### Picking one of the crystals of space group Cmcm by its shear modulus

We have 13 crystals of space group Cmcm. We want one with a shear modulus of 40 GPa, give or take 3 GPa. Each candidate is calculated in turn with PET-OMat-S in UPET. Earlier calculations give the volume per atom of each candidate. The table lists these values.

| candidate | volume per atom (Å³) |
|---|---|
| NiAgAu2Sn2 | 19.971 |
| K4As3 | 34.193 |
| YMn2GeC | 14.298 |
| K4Bi3 | 44.182 |
| K4Sb3 | 41.337 |
| Pt3Si2 | 15.228 |
| TaCoCu | 13.198 |
| LaCrGe2 | 21.698 |
| Co3SiGe | 12.042 |
| ZrTi2N3 | 10.585 |
| ThAl4Co | 18.109 |
| ScZnNi | 15.585 |
| VCo2SiGe | 13.121 |

For crystals of space group Cmcm, volume per atom and shear modulus tend to move in opposite directions. A larger volume per atom mostly means a lower shear modulus. This trend steers the search.

We start with Pt3Si2. The result is 71 GPa. The last result is too high. So the next candidate has a larger volume per atom: NiAgAu2Sn2, at 19.971 Å³. It gives 16 GPa. The linear estimate from the last two results is a volume per atom of about 17.901 Å³. Among the remaining candidates, ThAl4Co is nearest, with 18.109 Å³. The result is 62 GPa. The search ends here without a match. From the results so far and the rule that guided the search, the wanted crystal should have a volume per atom between 18.109 Å³ and 19.971 Å³. None of the untried candidates has a volume per atom in that range. The closest result was that of ThAl4Co, at 62 GPa.